Calculations with rev-vdW-DF2 in Quantum ESPRESSO were used to establish the biaxial strain in the (0001) plane at which BN (P-6m2) attained an elastic constant C12 of 328.74 GPa, with a tolerance of 7.00 GPa. The grid of settings comprised -3, -2, -1 and 0 % only.

Starting at 0 %, we obtained 199.67 GPa. A value that was too low came from the first run, which used an extreme setting. The remaining settings all lay on one side, so −1 % was taken next, with a result of 238.85 GPa.

A linear estimate from the last two runs placed the target near −3.3 %, so the next run was made at −3 %, the closest available setting. It gave 329.96 GPa. This lay close enough to the target of 328.74 GPa, and the search stopped after three runs.